## Density of crystals that contain silver: locating a target value

Task: find, among 15 crystals that contain silver, a crystal whose density is 3.52 g/cm³ (tolerance 0.40 g/cm³). Method: PET-OMat-S, program: UPET 0.3.1, one candidate per run. Known in advance for every candidate: the mean atomic mass.

```
candidate   structure  mean atomic mass (u)
TiCu2Ag       Heusler                    71
La2Ag3Pt3        Amm2                   148
K2AgSbF6        Fm-3m                    42
Cu2AgRh          P3m1                    84
CoAgO2       P6_3/mmc                    50
Ag2Au3Bi          R32                   169
GaInAg2Te4       Ama2                   114
Ag2PtIr        P4/mmm                   151
Co2CuAg3         P2/m                    84
LiIn2AgTe4        I-4                   107
CuAgRh           P3m1                    91
Ca3Ag3AsP2      P-62m                    65
ZrAgSi2        P4/nmm                    64
TiAg           P4/nmm                    78
TaCo2Ag        P4/mmm                   102
```

The choice is guided by earlier results for crystals that contain silver: in these, a higher mean atomic mass mostly comes with a higher density.

We start with Ag2PtIr. The result is 15.37 g/cm³.

Since the value exceeds the target, we move to a lower mean atomic mass and take K2AgSbF6, whose mean atomic mass is 42 u. The result is 3.58 g/cm³.

K2AgSbF6 meets the target with 3.58 g/cm³, after two runs.